The task here is to find, among 12 crystals that contain gallium, a crystal whose elastic constant C44 is 34 GPa within 2 GPa. Each candidate is calculated in turn with SevenNet-0 in SevenNet.

The following table gives the formation energy for each candidate. All values come from earlier calculations.

```
candidate       structure  formation energy (eV/atom)
Sc2Al3GaIn2O12         R3                      −2.614
Ga2In3P5              R3m                      −0.269
Al4GaP5               I-4                      −0.609
GaIr            CsCl type                      −0.405
Ga2O3                R-3c                      −1.851
AlGaIn2Sb4           P3m1                      −0.128
Ga3AlN4             Pm-3m                      −0.382
GaIn6As7              R3m                      −0.236
Al2Ga3InN6           P3m1                      −0.680
Zr2GaC           P6_3/mmc                      −0.756
Al2Ga5Sb4As3          R3m                      −0.242
ScGaIn4N6            P3m1                      −0.305
```

Earlier results for crystals that contain gallium show that those with a higher formation energy mostly have a lower elastic constant C44. We use this to guide the choice among the candidates.

The search opens with GaIn6As7, which gives 16 GPa. We are below the target, so a crystal with a lower formation energy comes next. For GaIr, with −0.405 eV/atom, the value is 21 GPa. A straight line through the last two results puts the target at a formation energy of about −0.844 eV/atom. Of the candidates left, Zr2GaC comes nearest, at −0.756 eV/atom, and it gives 44 GPa. The linear estimate from the last two results is a formation energy of about −0.603 eV/atom. Among the remaining crystals, Al4GaP5, with −0.609 eV/atom, is nearest, and its value is 38 GPa. At this point the search has come up empty. Read through the rule that steered the search, the results so far suggest that the crystal we want should have a formation energy between −0.609 eV/atom and −0.405 eV/atom. None of the candidates we have not yet tried has a value in that window. Of all the crystals computed, Al4GaP5 came closest, at 38 GPa.